The problem is to find which of 11 crystals of space group Pmm2 has a lattice thermal conductivity at 300 K of 12 W/(m K), within 1 W/(m K). The lattice thermal conductivity at 300 K is calculated with PBEsol in VASP 6.6.1, for one candidate at a time. Earlier work has established the Debye temperature of all candidates. The values are as follows.

| candidate | elastic Debye temperature (K) |
|---|---|
| AlInSbP | 281.79 |
| SrTi2PbO6 | 480.83 |
| CdHgTeSe | 151.77 |
| ZnCdTeSe | 200.71 |
| Ga4SbAsP2 | 346.66 |
| GaIn3As4 | 252.71 |
| MgZn5Se6 | 266.73 |
| Si7Ge | 567.20 |
| MgZn5Te6 | 214.31 |
| Hg4SeS3 | 158.02 |
| CaTi2PbO6 | 349.04 |

Among crystals of space group Pmm2, a higher Debye temperature has mostly gone together with a higher lattice thermal conductivity at 300 K in earlier results. We use this tendency to choose among the candidates.

We begin with Si7Ge, for which the calculation gives 51 W/(m K). Since the value is too high, the next candidate should have a lower Debye temperature. We choose MgZn5Te6 (214.31 K), which gives 12 W/(m K). This meets the requirement, and the search is complete after two runs.